### Matching a prescribed maximum zone-centre phonon frequency without LO shift within a set of crystals of space group R-3m

To find which of 10 crystals of space group R-3m reaches a maximum zone-centre phonon frequency without LO shift of 254 cm⁻¹ within 20 cm⁻¹, the candidates are calculated one by one with PBEsol in the unnamed plane-wave code.

Listed below is the mean atomic mass of each candidate, which is already known.

| candidate | mean atomic mass (u) |
|---|---|
| InCuSn | 99.03 |
| Sc4Zn2CuIr | 70.79 |
| Y4InAgHg2 | 122.44 |
| GeSnSe2 | 87.32 |
| TaAlC2 | 57.99 |
| Y3AlN4 | 43.72 |
| LiScO2 | 20.97 |
| Ge8Te4SeS3 | 79.16 |
| Zr2CN | 52.12 |
| BaSrTe2 | 120.04 |

As earlier results for crystals of space group R-3m show, those with a higher mean atomic mass tend to have a lower maximum zone-centre phonon frequency without LO shift, which serves as a guide in choosing candidates. Starting with LiScO2, the calculation gives 800 cm⁻¹. Too high a result points to a higher mean atomic mass, and GeSnSe2, at 87.32 u, is calculated next, yielding 157 cm⁻¹. The last two results, joined by a straight line, point to a mean atomic mass of about 77.31 u. With 79.16 u, Ge8Te4SeS3 comes closest of the remaining candidates. Its result is 184 cm⁻¹. From a straight line through the last two points, a mean atomic mass of about 58.00 u should meet the target. The nearest candidate left is TaAlC2, at 57.99 u, giving 745 cm⁻¹. Drawing a straight line through the last two results places the target near a mean atomic mass of 76.52 u. The closest remaining candidate is Sc4Zn2CuIr, with 70.79 u, which yields 249 cm⁻¹. Since the result is close enough to the target of 254 cm⁻¹, this is the crystal sought, found after five runs.